The question here is which of 9 crystals that contain cadmium has a Debye temperature of 175.18 K, within 7.00 K. The Debye temperature was calculated with MACE-MPA-0 in MACE, for one candidate at a time.

The table below lists the mean atomic mass of each candidate, which is already known.

| candidate | structure | mean atomic mass (u) |
|---|---|---|
| Cd3TeSeS | P3m1 | 96 |
| Cd6Sb3As | R-3m | 111 |
| In2CdGeBi4 | I-42m | 156 |
| MnCd2Cu | P4/mmm | 86 |
| ZnCdTe2 | I-42d | 108 |
| In2Cd2O5 | P6_3/mmc | 59 |
| Zn4Cd2TeSe2S3 | Cm | 72 |
| ZnCd3Si2Ge2O12 | P1 | 40 |
| SrCd2P2 | P-3m1 | 75 |

Earlier results for crystals that contain cadmium show that those with a higher mean atomic mass mostly have a lower Debye temperature. We use this to guide the choice of candidates.

Starting with In2CdGeBi4, we obtain a Debye temperature of 107.36 K.

This is too low, so the next candidate should have a lower mean atomic mass. We chose Cd6Sb3As, with a mean atomic mass of 111 u, which gives 101.58 K.

Here the rule of thumb does not hold: Cd6Sb3As moves the result away from the target. Other factors besides the mean atomic mass evidently matter, and the search continues. Since the result is too low, we moved to a lower mean atomic mass and calculated Cd3TeSeS (96 u), obtaining 172.85 K.

This crystal therefore meets the requirement, and no further candidates need to be calculated.